## Matching a target band gap within a set of crystals of four elements

The task is to identify, among 9 crystals of four elements, a crystal whose band gap equals 1.4 eV within 0.1 eV. Calculations are performed with PBE in GPAW 26.7.0 for one candidate at a time.

The starting point is the mean nearest-neighbour distance of the candidates, taken from earlier calculations and given in the following table.

| candidate | mean nearest-neighbour distance (Å) |
|---|---|
| Ba3Zr2SnO9 (Cmmm) | 2.2692 |
| LiAgGeS3 (P2_1) | 2.3104 |
| AlTlAsP (R3m) | 2.5164 |
| AlGa3AsP3 (R3m) | 2.4079 |
| Mn3Cu2AuSn2 (Pm) | 2.6925 |
| La2Ga4FeNi (Amm2) | 2.6598 |
| Si2GeSnO8 (Immm) | 1.8467 |
| TiWSnTe6 (Cm) | 2.7855 |
| NaLi2CuS2 (P-6m2) | 2.5880 |

Since earlier results for crystals of four elements show a smaller band gap mostly accompanying a larger mean nearest-neighbour distance, this relation serves as a guide in the search.

The first candidate is La2Ga4FeNi, for which the band gap comes out as 0.0 eV. The result is below the target, so we continue with LiAgGeS3, a candidate with a smaller mean nearest-neighbour distance (2.3104 Å), and obtain 1.5 eV. This lies within the tolerance around the target of 1.4 eV, so this crystal is the one sought, found after two runs.